Which biaxial strain in the (0001) plane puts the mean nearest-neighbour distance of HfW3S8 (P-6m2) where we want it

To find the biaxial strain in the (0001) plane that brings the mean nearest-neighbour distance of HfW3S8 (P-6m2) to 2.419 Å (within 0.001 Å), I ran a series of PBE+D3(BJ) calculations with VASP 6.6.1. The choice is limited to -3, -2, -1 and 0 %, so any answer has to be one of those.

The first run, at 0 %, gives 2.439 Å.
The value so far is too high. Since stretching a crystal usually moves its atoms apart, the next setting to try is -2 %, and that gives 2.425 Å.
From the last two results, a straight line hits the target at roughly -2.9 %. The nearest setting, -3 %, gives 2.419 Å.
The result is within the tolerance around the target, which ends the search after three runs.